Which of 12 films that contain magnesium has a surface energy of 1.142 J/m², within 0.040 J/m²? The surface energy is calculated with LDA in CP2K, one candidate at a time.

Each candidate's mean nearest-neighbour distance, as found in earlier calculations, appears in the table below.

\begin{tabular}{lrrr}
\hline
candidate & crystal structure & film & mean nearest-neighbour distance (Å) \\
\hline
MgSnN2(11-20) & R3m & 6.8 Å & 1.9796 \\
Mg3Zn2O5(010) & Immm & 6.4 Å & 2.0933 \\
MgNi(110) & CsCl type & 8.5 Å & 2.5134 \\
MgZnSeS(11-20) & P3m1 & 6.1 Å & 2.3435 \\
MgSc(110) & CsCl type & 10.1 Å & 3.0569 \\
MgZnO2(110) & P4/mmm & 6.4 Å & 2.1040 \\
MgSnO3(0001) & R-3 & 9.4 Å & 1.9845 \\
MgIn(110) & P4/mmm & 13.9 Å & 3.1317 \\
NaMgSb(001) & P4/nmm & 7.6 Å & 3.0424 \\
MgO(110) & zinc blende & 6.4 Å & 1.9049 \\
MgTe(10-10) & NiAs type & 10.9 Å & 2.9289 \\
YMg(110) & CsCl type & 8.1 Å & 3.1660 \\
\hline
\end{tabular}

For films that contain magnesium, earlier results link a larger mean nearest-neighbour distance to a lower surface energy in most cases. The choice of the next candidate follows this trend.

1. The first candidate is MgZnSeS(11-20), with a surface energy of 0.523 J/m².
2. The result is too low. A crystal with a smaller mean nearest-neighbour distance follows, MgO(110) at 1.9049 Å, and gives 1.665 J/m².
3. A linear estimate from the last two results points to a mean nearest-neighbour distance of about 2.1058 Å. The closest remaining candidate is MgZnO2(110), at 2.1040 Å, which gives 1.048 J/m².
4. A straight line through the last two results puts the target at a mean nearest-neighbour distance of about 2.0737 Å. Of the crystals left, Mg3Zn2O5(010) comes nearest (2.0933 Å) and gives 1.106 J/m².

Its result meets the target of 1.142 J/m² within the tolerance, and the search among the crystals ends.